Exercise: at which pressure does the lattice parameter a of KSbF6 (P4_2/mcm) reach 4.95 Å, within 0.02 Å? Calculations with PBEsol in Quantum ESPRESSO answer this. The search is restricted to 0, 2.5, 5 and 10 GPa, since no other settings can be run.

Start at 2.5 GPa: the result is 5.12 Å. The value is too high. We know that pressure usually shortens the lattice parameters, so 10 GPa is the setting to try, and it yields 4.95 Å. Close enough to 4.95 Å, within the tolerance. Done.